This search covers 10 crystals that contain fluorine. The target is a minimum direct gap of 9.4 eV, with a tolerance of 0.3 eV, and I calculate the candidates singly with r2SCAN+D3(BJ) in GPAW 26.7.0. All structures were relaxed beforehand with PBEsol, and I kept them fixed for the calculations reported here. The mean atomic mass of each candidate is already known and is listed below.

| candidate | mean atomic mass (u) |
|---|---|
| CaBrF (P4/nmm) | 46 |
| CsBrF6 (R-3) | 41 |
| Li5Br4F (I4/mmm) | 37 |
| NaBF4 (Cmcm) | 18 |
| CaClF (P4/nmm) | 32 |
| In4N3F3 (C2) | 56 |
| K2MgCl2F2 (I4/mmm) | 30 |
| CaF2 (fluorite) | 26 |
| Cs2HF (R-3m) | 71 |
| Ag5Br4F (I4/mmm) | 88 |

Earlier results for crystals that contain fluorine show that those with a higher mean atomic mass mostly have a smaller minimum direct gap, and I used this to guide my choice.

The first calculation, for Ag5Br4F, gives 1.6 eV. The value is too low. So the next pick is CaF2, whose mean atomic mass is lower, at 26 u. It gives 8.4 eV. The value is below the target. I therefore chose NaBF4, with its lower mean atomic mass of 18 u, and got 9.2 eV. This is the crystal I was looking for, so the search ends after three runs.